## Finding a crystal with a given degree of spin polarisation near the Fermi level among crystals of space group P-3m1 that contain platinum

Among 10 crystals of space group P-3m1 that contain platinum, we looked for one with a degree of spin polarisation near the Fermi level of 37.16 %, allowing 3.00 %, and evaluated the candidates one by one with PBE in VASP 6.6.1. The volume per atom of every candidate is available from earlier calculations and is collected here.

| candidate | volume per atom (Å³) |
|---|---|
| CrPtSe2 | 18.4 |
| FeNi2Pt | 12.6 |
| Fe5Pt | 12.8 |
| Fe3Co2Pt | 12.5 |
| FePt5 | 15.1 |
| NiCu3Pt2 | 13.3 |
| MnPtTe2 | 22.1 |
| FePt2 | 14.7 |
| Co2NiPt3 | 13.6 |
| FePtSe2 | 18.0 |

The choice is guided by earlier results for crystals of space group P-3m1 that contain platinum, in which a larger volume per atom mostly came with a lower degree of spin polarisation near the Fermi level.

The first candidate is Fe5Pt, whose degree of spin polarisation near the Fermi level comes out as 59.43 %.

Since the result is too high, we chose FePt5, whose volume per atom is larger at 15.1 Å³, and obtained 2.38 %.

A straight line through the last two results puts the target at a volume per atom of about 13.7 Å³. Of the remaining candidates, Co2NiPt3 (13.6 Å³) comes nearest, and it gives 73.84 %.

The last two results, taken on a straight line, call for a volume per atom near 14.4 Å³, and the best match remaining, FePt2 with 14.7 Å³, gives 36.16 %.

This lies within the tolerance around the target of 37.16 %, so this crystal is the one sought, found after four runs.